Using MACE-MPA-0 in MACE, we searched among 14 crystals of space group Pm-3m for one whose Debye temperature is 367.22 K, allowing a deviation of 20.00 K, and calculated the candidates one by one. The mean nearest-neighbour distance of each candidate is known from earlier calculations and is listed in the table below.

```
candidate  mean nearest-neighbour distance (Å)
Nb15Al                                  2.8552
Nb15Sn                                  2.8494
Ba4Se3S                                 3.3108
CeB6                                    1.8332
Al3InSe4                                2.8025
MnZn3O4                                 2.1959
Sr3SiO                                  2.7324
Ba3PbS4                                 3.1744
Ba3PN                                   2.9157
Ti4C3N                                  2.1557
Ca3GaO                                  2.6034
Ca3SiO                                  2.5807
Ge4Te3S                                 2.9448
Sr3PN                                   2.7494
```

The selection was guided by the trend seen earlier for crystals of space group Pm-3m, in which a larger mean nearest-neighbour distance mostly comes with a lower Debye temperature.

The first candidate was CeB6, whose Debye temperature came out as 639.92 K. This is too high, so we turned next to a crystal with a larger mean nearest-neighbour distance, namely MnZn3O4, whose mean nearest-neighbour distance is 2.1959 Å. It gave 447.09 K. Since the value lay above the target, the next candidate was Ca3SiO, which has a larger mean nearest-neighbour distance of 2.5807 Å, and its calculation returned 472.54 K. Contrary to the trend we had relied on, Ca3SiO moved the result away from the target, which tells us that more than the mean nearest-neighbour distance is at work. We went on with the search. With the value above the target, we moved to Sr3PN, whose mean nearest-neighbour distance of 2.7494 Å is larger, and found 275.61 K. A straight line through the last two results puts the target at a mean nearest-neighbour distance of about 2.6709 Å. Of the remaining candidates, Sr3SiO comes nearest with 2.7324 Å, and it gave 333.15 K. This is too low, so we turned next to a crystal with a smaller mean nearest-neighbour distance, namely Ca3GaO, whose mean nearest-neighbour distance is 2.6034 Å. It gave 372.46 K. With this result the sought crystal had been found, and no further candidates were examined.